# Search among crystals that contain lead for a given minimum direct gap

Among 11 crystals that contain lead, the workflow seeks one with a minimum direct gap within 0.090 eV of 0.746 eV, calculating the minimum direct gap with revPBE in FLEUR MaX-R8.1 for one candidate at a time. Structure relaxation was done separately, with PBEsol.

The mean atomic mass of each candidate is already known:

| candidate | structure | mean atomic mass (u) |
|---|---|---|
| Pb2SeS | R-3m | 131.36 |
| Pb8Se5S3 | P2/m | 134.29 |
| SrTiSnPbO6 | P4mm | 55.74 |
| PbTiO3 | P4mm | 60.61 |
| HgPb2Te2S | P3m1 | 150.38 |
| TiPb2O4 | I4/mmm | 75.18 |
| TiSnPb2O6 | P4/mmm | 67.70 |
| PbClF | P4/nmm | 87.22 |
| ZrHfPb2O6 | Fm-3m | 78.01 |
| ZrTiPb2O6 | P4/mmm | 64.95 |
| BaSrZrPbO6 | F-43m | 61.94 |

Among crystals that contain lead, earlier results show that a higher mean atomic mass mostly goes with a smaller minimum direct gap. This guides the choice of candidates.

Run 1: ZrTiPb2O6, giving 1.704 eV. The result lies above the target, so the search moves to a higher mean atomic mass. PbClF, at 87.22 u, gives 3.633 eV. The result for PbClF moved away from the target, against the rule of thumb, so mean atomic mass is not all that counts. The search continues. To lower the result, HgPb2Te2S is tried, with a higher mean atomic mass of 150.38 u. It gives 0.692 eV. This is the crystal being looked for. The search ends after three runs.